We look for the strain along [0001] under uniaxial stress that gives GaInCuO4 (R3m) a volume per atom of 11.580 Å³, within 0.005 Å³, using PBEsol calculations in VASP. The available runs cover -2, -1, 0, +1 and +2 % and nothing in between.

Starting from −1 %, the calculation gives 11.553 Å³. It is known that stretching a crystal usually gives it more volume. With the current value too low, the search moves to +1 % and obtains 11.607 Å³. A straight line through the last two runs reaches the target at about 0.0 %. The nearest available setting is 0 %, which gives 11.582 Å³. This result falls inside the tolerance, and the search stops here.